Here is our question. Which of 12 crystals of three elements has a minimum direct gap of 1.1 eV, within 0.2 eV? We calculate the minimum direct gap for one candidate at a time, using HSE06 in VASP. The structures used here were not relaxed with the same method. They were relaxed beforehand with PBEsol.

We already know the mean atomic mass of each candidate. They are shown in the table below.

| candidate | mean atomic mass (u) |
|---|---|
| Hg5SeS4 (I-4m2) | 121 |
| RbNaO (P4/nmm) | 41 |
| GaB2P3 (Imm2) | 31 |
| KMgBi (P4/nmm) | 91 |
| Be4CdS5 (I-4m2) | 31 |
| Ce2HfO6 (P-3m1) | 62 |
| BaAsBr (Cc) | 97 |
| MgSiN2 (R3m) | 20 |
| InB3N4 (P-43m) | 25 |
| SrClF (P6_3/mmc) | 47 |
| BaZrO3 (cubic perovskite) | 55 |
| Si3Ge4Sn (Pmm2) | 62 |

For crystals of three elements, a higher mean atomic mass mostly goes with a smaller minimum direct gap. Earlier results show this. It helps us pick the next candidate.

We start with Hg5SeS4. The calculation gives 0.3 eV. This falls short of the target. Next we look for a lower mean atomic mass. We take BaAsBr, whose mean atomic mass is 97 u. It yields 0.8 eV. A straight line through the last two results puts the target at a mean atomic mass of about 83 u. Of the remaining candidates, KMgBi comes nearest (91 u), and it gives 1.1 eV. This is the crystal we were looking for. The search stops here.